## Solving for pressure at a prescribed mean nearest-neighbour distance of AlIn2SbAs2 (P3m1)

Question: at which pressure does the mean nearest-neighbour distance of AlIn2SbAs2 (P3m1) reach 2.551 Å, within 0.004 Å? Answered by calculations with PBEsol in GPAW. Only the settings 0, 2, 4 and 6 GPa are available for calculation.

At 0 GPa, the first run gives 2.580 Å.

The value is too high. Given that pressure usually brings the atoms closer together, the appropriate next setting is 2 GPa. The run with 2 GPa gives 2.553 Å.

2.553 Å at 2 GPa is within the tolerance. Search finished after two runs.